Looking for a target minimum direct gap among crystals that contain phosphorus

Using HSE06@PBE in GPAW 26.7.0, we calculate the minimum direct gap of 15 crystals that contain phosphorus one by one until one comes within 0.200 eV of 1.837 eV. All geometries were relaxed with PBEsol beforehand. For each candidate the mean atomic mass is already available:

| candidate | mean atomic mass (u) |
|---|---|
| OsP4 (P2_1/c) | 62.8 |
| BaSnP2O8 (P-3m1) | 37.2 |
| Al3Ga2P5 (Imm2) | 37.5 |
| AlTlAsP (Pmm2) | 84.3 |
| Li4PC2N3 (Amm2) | 12.5 |
| Al5As4P (I-4) | 46.6 |
| LaAlAsP (Pmm2) | 67.9 |
| LiBeP (P4/nmm) | 15.6 |
| AlPO4 (P-42_1m) | 20.3 |
| Ga6AsP5 (P-4m2) | 54.0 |
| Ga5BP6 (Cm) | 45.4 |
| Cs2Zr2Au2PN3 (Fmm2) | 91.5 |
| K4CdP2 (R-3m) | 47.2 |
| Ag3PO3 (R3c) | 57.5 |
| Ag2PbP2O7 (P-1) | 49.7 |

To choose among the candidates, we lean on earlier results for crystals that contain phosphorus. In those, a higher mean atomic mass mostly came with a smaller minimum direct gap.

The first candidate is Li4PC2N3, and its minimum direct gap comes out as 2.966 eV.

The result is above the target, so we move to a higher mean atomic mass and try Al3Ga2P5, at 37.5 u. It gives 2.435 eV.

A linear estimate from the last two results points to a mean atomic mass of roughly 65.7 u. The closest remaining candidate is LaAlAsP, at 67.9 u, which gives 0.861 eV.

A linear estimate based on the last two results lands at a mean atomic mass of about 49.0 u. The nearest remaining candidate, Ag2PbP2O7 (49.7 u), gives 3.789 eV.

Drawing a straight line through the last two points, the target should be near a mean atomic mass of 61.8 u. We take OsP4 (62.8 u), the nearest one left, and get 1.750 eV.

So this crystal matches within the tolerance, and the search stops here.